### Finding the pressure at which MnAl2CoPt4 (R-3m) reaches a target lattice parameter a

For MnAl2CoPt4 (R-3m), we searched for the pressure yielding a lattice parameter a of 4.24 Å within 0.01 Å, with each run calculated at the PET-OMat-S level in UPET. Runs can be carried out only at 0, 5, 10 and 15 GPa, with no intermediate settings.

We began at 0 GPa, which yields 4.34 Å.

It is known that pressure usually shortens the lattice parameters. As the value reached so far is too high, the search moves to the side this points to, where 5 GPa gives 4.30 Å.

The value approaches the target but does not yet reach it. Going further, to 15 GPa, gives 4.24 Å.

This value is within the tolerance, so the search ends after three runs.